To find a crystal with an electron affinity of 5.341 eV (tolerance 0.070 eV) among 10 single layers, we calculated candidates individually with PBE+SOC in GPAW. Each structure had been relaxed with PBE before the present calculations.

The band gap of each candidate, known from earlier calculations, is listed in the following table.

```
candidate  band gap (eV)
VReMo2S8             1.3
V3ReS8               0.2
GeSnSe4              0.3
WMoS4                1.5
Sb2S3                0.6
TiSnS4               0.3
WMoSe2S2             1.4
WMoSe4               1.3
Sb2Se3               0.4
Sb2Te3               0.3
```

Guided by earlier results for single layers, candidates were chosen on the basis that a larger band gap mostly goes with a smaller electron affinity among them.

1. With TiSnS4 as the first candidate, the electron affinity is 6.334 eV.
2. Being too high, the value calls for a larger band gap. For Sb2S3, with 0.6 eV, the result is 5.293 eV.

This crystal is therefore the one sought, and the search ended after two runs.